# Tuning the mean nearest-neighbour distance of ZnCdO2 (Cm) by biaxial strain in the (010) plane

Target: mean nearest-neighbour distance of 2.0132 Å for ZnCdO2 (Cm), within 0.0009 Å. Setting to vary: biaxial strain in the (010) plane. Calculations with PET-OMAD-S in UPET. Settings are limited to -2, -1, 0, +1 and +2 %. Other values cannot be run.

At 0 % the value is 2.0213 Å. The result is too high. From physics, stretching a crystal usually moves its atoms apart. So the search goes to −1 %. It gives 2.0171 Å. From a straight line through the last two results: about −1.9 %. Nearest setting, −2 %, gives 2.0130 Å. The result is within the tolerance. The search is finished after three runs.